**Screening crystals that contain ruthenium for a target density**

Which of 11 crystals that contain ruthenium has a density of 8.2 g/cm³, within 0.1 g/cm³, is determined by calculating the density of one candidate at a time with SevenNet-l3i5 in SevenNet 0.13.0.

Known values of the mean atomic mass are available for all candidates and are given in the following table.

```
candidate	mean atomic mass (u)
RuTeS (Cm)	87
NiIrRu2Si8 (R3m)	56
Fe2RuBiO6 (R3)	52
FeRu (C2/m)	78
CoRu2Sn (P4_2/mmc)	95
NbAlRu2 (P4/mmm)	81
RuWSi3Ge (P4mm)	74
NiRuSiSn (Pmn2_1)	77
Al3CoRu2 (P-3m1)	57
TaRu (CsCl type)	141
BaRu2PbO6 (I-42m)	64
```

The selection relies on a trend seen in earlier results for crystals that contain ruthenium: a higher mean atomic mass mostly accompanies a higher density. The first candidate is FeRu, with a calculated density of 10.6 g/cm³. Since the value exceeds the target, the search moves to a lower mean atomic mass and takes Fe2RuBiO6 (52 u). Its result is 7.0 g/cm³. From the last two results, a linear estimate locates the target at a mean atomic mass of about 61 u. BaRu2PbO6, at 64 u, is the closest candidate left and gives 8.2 g/cm³. This lies within the tolerance, which identifies this crystal as the one sought.